We search 10 crystals that contain germanium for one whose minimum direct gap equals 3.99 eV within 0.10 eV. Each candidate requires a calculation with r2SCAN, carried out in the unnamed plane-wave code. The table below lists the mean nearest-neighbour distance of every candidate, taken from earlier calculations.

| candidate | structure | mean nearest-neighbour distance (Å) |
|---|---|---|
| Ge2As2O | Cmc2_1 | 2.058 |
| Ga4GeSb2Se | I-42m | 2.517 |
| ZrMnIrGe | F-43m | 2.682 |
| GeSO3 | P2_1/m | 1.638 |
| YInSiGeO7 | P1 | 1.768 |
| GeC7 | P-43m | 1.649 |
| Si2Ge | C2/m | 2.374 |
| In2Ge2O7 | Fd-3m | 1.946 |
| Si4GeC5 | I-4m2 | 1.897 |
| Zn2SiGeP4 | I-4 | 2.293 |

The choice is guided by earlier results for crystals that contain germanium, which show that those with a larger mean nearest-neighbour distance mostly have a smaller minimum direct gap. For Ga4GeSb2Se, taken first, the result is 0.33 eV. Too low. We move to a smaller mean nearest-neighbour distance and take GeSO3, whose mean nearest-neighbour distance is 1.638 Å. The result is 3.91 eV. This agrees with the target of 3.99 eV within the tolerance, which identifies the crystal sought after two runs.